At which strain along [010] under uniaxial stress does the uniaxial stress of CoRu3 (Imm2) come to 12.0 GPa, within 1.0 GPa? We answer this with calculations using PBEsol in Quantum ESPRESSO 7.5. Runs are possible only at -3, -1.5, +1.5 and +3 %, and the search therefore stays within this set.

Starting at +3 %, we find 14.5 GPa. So far the value is too high. We know that more stretching needs more tensile stress. The next run therefore uses +1.5 % and returns 7.8 GPa. The target of 12.0 GPa lies between the results for the neighbouring settings +1.5 % and +3 %, but neither result falls within the tolerance. The closest is +3 % with 14.5 GPa. A straight line between the two results reaches the target at about +2.4 %.